We search 12 crystals that contain boron for one with a density of states near the Fermi level of 0.496 states/eV per atom, within 0.010 states/eV per atom. Each candidate is calculated separately with r2SCAN in VASP 6.6.1. Geometries were taken from an earlier relaxation with PBE. The mean atomic mass of each candidate is already known:

| candidate | mean atomic mass (u) |
|---|---|
| Cd3Si3B2C2 (P-6m2) | 46.71 |
| InBSb2 (Cm) | 92.29 |
| TiCrMo2B4 (Amm2) | 41.88 |
| FeBC (P-6m2) | 26.22 |
| CrWB8 (C2/m) | 32.23 |
| TiMo2B6 (R-3m) | 33.85 |
| YCo3B2 (P6/mmm) | 47.89 |
| CoNiB2 (Amm2) | 34.81 |
| ZnFe2B2 (Cmmm) | 39.74 |
| CoPtB2 (Amm2) | 68.91 |
| InBBi2 (R3m) | 135.90 |
| VB (Cmcm) | 30.88 |

For crystals that contain boron, those with a higher mean atomic mass mostly have a higher density of states near the Fermi level. We use this to choose the next candidate.

For CoPtB2, the first candidate, the density of states near the Fermi level is 0.426 states/eV per atom. That falls short. A higher mean atomic mass should help, so we take InBSb2 with 92.29 u. It yields 0.418 states/eV per atom. This breaks the rule of thumb: InBSb2 lands further from the target. The mean atomic mass is only a rough guide. The search goes on. Since the result is too low, the next candidate has a higher mean atomic mass: InBBi2, at 135.90 u, giving 0.497 states/eV per atom. That is the crystal we were after. The search ends.